The aim is to find the strain along [010] under uniaxial stress at which CuAuSn8 (C222) has a volume per atom of 25.395 Å³, to within 0.010 Å³. The runs use SevenNet-0 in SevenNet 0.13.0. Only the settings -1.6, -0.8, 0, +0.8 and +1.6 % are available, so the search is limited to these values.

We start at 0 % and get 25.456 Å³. The current value is too high. From physics, stretching a crystal usually gives it more volume. That points us to −0.8 %, and the run gives 25.388 Å³. That result is close enough to the target of 25.395 Å³, and we stop after two runs. Interpolation between the runs puts the exact value of 25.395 Å³ at roughly −0.718 %.